**How we picked a crystal by its formation energy from crystals that contain indium**

Among 13 crystals that contain indium, we looked for a crystal whose formation energy came to −0.615 eV/atom, to within 0.090 eV/atom, running PBE+U in VASP for one candidate at a time.

From earlier calculations we already had the volume per atom of each candidate, listed below.

| candidate | volume per atom (Å³) |
|---|---|
| Ca2EuInN3 (Cmcm) | 17.99 |
| MnIn2O5 (Cmc2_1) | 13.48 |
| Gd3In4Si (I4/mcm) | 25.61 |
| Gd7InFe4Ge12 (P4/m) | 19.71 |
| GaInCo3O6 (Cm) | 12.19 |
| Ca2MnInO5 (Ima2) | 13.48 |
| Mn2In3TlO8 (R3m) | 13.99 |
| EuIn2IrSn2 (Cmcm) | 24.69 |
| Ga2InFe3O9 (Cmcm) | 11.33 |
| SrMn4InO7 (Cmc2_1) | 14.54 |
| NaInNiF6 (P321) | 13.34 |
| Gd2InRu (P6_3cm) | 24.18 |
| EuInCu5 (R-3m) | 16.73 |

Earlier results for crystals that contain indium showed that those with a larger volume per atom mostly had a higher formation energy. We used that to guide the choice.

1. The search began with Ca2EuInN3, at −0.711 eV/atom.
2. It was too low, so we went for a crystal with a larger volume per atom. That was Gd7InFe4Ge12, at 19.71 Å³, and it came out at −0.580 eV/atom.

Gd7InFe4Ge12 met the target with −0.580 eV/atom, after two runs.